The aim is to find the pressure at which CO2 (rutile) has a density of 2.07 g/cm³ within 0.02 g/cm³, using HSE06+D3 calculations in VASP. Runs are available only at 0, 1, 2 and 4 GPa.

The first run, at 0 GPa, gives 1.61 g/cm³. The last result is too low. Given that pressure raises the density, the search continues with 2 GPa. The result there is 1.89 g/cm³. The last two results, joined by a straight line, point to about 3.3 GPa. We run the nearest available setting, 4 GPa, and obtain 2.06 g/cm³. The result matches the target of 2.07 g/cm³ within the tolerance, so the search stops after three runs.